For Zr2HfSe3S3 (P3m1), I want the strain along [11-20] under uniaxial stress that puts the mean nearest-neighbour distance at 2.5951 Å, within 0.0010 Å. The runs use r2SCAN+D3(BJ) in VASP. I could only run the calculations at -4.5, -3, -1.5 and 0 %.

The first run, at -4.5 %, gives 2.5704 Å. So far the result is too low, and stretching a crystal usually moves its atoms apart. I therefore tried -1.5 % next and got 2.5867 Å.

Drawing a straight line through the last two results, I expect the target at about 0.0 %. At 0 %, the nearest setting, I get 2.5953 Å. This is within the tolerance, so I stopped after three runs.